For NiO2 (P-3m1), the biaxial strain in the (0001) plane giving an in-plane stress of 3.5 GPa within 0.4 GPa is sought by calculation (PBE+D3(BJ), GPAW). Available settings for the runs: -1, -0.5, +0.5 and +1 %. No other values can be run.

First run at +0.5 %: 2.0 GPa.

Value too low at this point. Because more stretching needs more tensile stress, the correction points toward +1 %. Run at +1 %: 3.8 GPa. The target was 3.5 GPa, and this result is within tolerance. Done.